# Searching crystals of space group P4/mmm for a target longitudinal speed of sound

Target: a longitudinal speed of sound of 5.764 km/s, tolerance 0.200 km/s, among 16 crystals of space group P4/mmm. The calculations use r2SCAN in the unnamed plane-wave code and treat one candidate at a time.

The mean nearest-neighbour distance of each candidate is known from earlier calculations and appears below.

```json
[
  {"candidate": "GaPd5P", "mean nearest-neighbour distance (Å)": 2.510},
  {"candidate": "AgMo3", "mean nearest-neighbour distance (Å)": 2.715},
  {"candidate": "Zr2HfTiN4", "mean nearest-neighbour distance (Å)": 2.251},
  {"candidate": "Th2AsP", "mean nearest-neighbour distance (Å)": 3.123},
  {"candidate": "CsRbBr2", "mean nearest-neighbour distance (Å)": 3.636},
  {"candidate": "RhRu", "mean nearest-neighbour distance (Å)": 2.667},
  {"candidate": "Y2Sc5AlN8", "mean nearest-neighbour distance (Å)": 2.199},
  {"candidate": "Ta2CuW", "mean nearest-neighbour distance (Å)": 2.743},
  {"candidate": "WMoSi2Ge2", "mean nearest-neighbour distance (Å)": 2.623},
  {"candidate": "ZrHfSiGe", "mean nearest-neighbour distance (Å)": 2.703},
  {"candidate": "Ge2SeS", "mean nearest-neighbour distance (Å)": 2.758},
  {"candidate": "HfTa3C4", "mean nearest-neighbour distance (Å)": 2.236},
  {"candidate": "GaRh5P", "mean nearest-neighbour distance (Å)": 2.463},
  {"candidate": "Ti2TaNbC4", "mean nearest-neighbour distance (Å)": 2.187},
  {"candidate": "Ta3AlRu2", "mean nearest-neighbour distance (Å)": 2.746},
  {"candidate": "Li5TiAs2N", "mean nearest-neighbour distance (Å)": 2.205}
]
```

In crystals of space group P4/mmm, a larger mean nearest-neighbour distance usually comes with a lower longitudinal speed of sound, according to earlier results. The search relies on this.

1. The first candidate is Ta3AlRu2, with a longitudinal speed of sound of 4.961 km/s.
2. The value is too low. Next comes GaPd5P, with a smaller mean nearest-neighbour distance of 2.510 Å, and it gives 5.168 km/s.
3. Since the value is too low, we choose GaRh5P, whose mean nearest-neighbour distance is smaller at 2.463 Å. Its result is 5.812 km/s.

That is within the tolerance, so this crystal is the one sought. The search stops here.